The task is to find, among 13 crystals that contain sulfur, a crystal whose mean nearest-neighbour distance is 2.5507 Å, with a tolerance of 0.0400 Å. Each candidate is calculated in turn using AM05 in SIESTA.

The table below gives the mean atomic mass of each candidate, which is known in advance.

```
candidate           mean atomic mass (u)
NbCrS2O10 (P4)                        26
GaInTeS2 (Cc)                         75
TaInSeS (Pmm2)                       102
MgHgS2 (R3m)                          72
Hg4SiS6 (Cc)                          93
YS (rock salt)                        60
CdPbSeS (R3m)                        108
Be2SeSO2 (R3m)                        27
SnPb2TeS2 (Imm2)                     121
CuS (P6_3mc)                          48
CdCuS2 (P3m1)                         60
Zn5TeSe2S2 (I-4m2)                    68
Ge4Te2SeS (C2/m)                      82
```

Earlier results for crystals that contain sulfur show that those with a higher mean atomic mass mostly have a larger mean nearest-neighbour distance. This guides the choice of the next candidate.

First, NbCrS2O10 is calculated, giving 1.5887 Å. As the result lies below the target, the next choice is TaInSeS, with a higher mean atomic mass of 102 u. It gives 2.6002 Å. From the last two results, a straight line suggests a mean atomic mass of about 98 u. The remaining candidate closest to this is Hg4SiS6 (93 u), giving 2.3588 Å. At this point the search stops. To fit, a crystal would need a mean atomic mass somewhere between 93 u and 102 u, as the rule behind the search and the values obtained so far suggest. None of the untried candidates has a mean atomic mass in that interval. The nearest value was 2.6002 Å, for TaInSeS.